The question for CdO (rock salt) is at which share of Cd replaced by Zn its lattice parameter a reaches 4.77 Å, within 0.02 Å. I am answering it with PBE calculations in the unnamed plane-wave code. My runs are restricted to 0, 25, 50, 75 and 100 %.

At 50 % I get 4.58 Å. The value is below the target, and with a single point I cannot tell which way to move. I tried 0 % next and got 4.77 Å. Since this is within the tolerance, no further runs were needed.